# Search for the strain along [001] under uniaxial stress that yields a target density in Li2TaNbO6 (C2)

A target density of 5.387 g/cm³ for Li2TaNbO6 (C2), within 0.008 g/cm³, is approached by varying the strain along [001] under uniaxial stress, with each run computed using PET-MAD-S 1.6 in UPET. The accessible settings were limited to 0, +1, +2 and +3 %, and no intermediate values were considered.

A value of 5.329 g/cm³ results from the initial calculation at +1 %. Because stretching a crystal usually lowers its density and the current value was too low, 0 % was chosen for the next run, giving 5.384 g/cm³. This result is within the tolerance, so the search was concluded.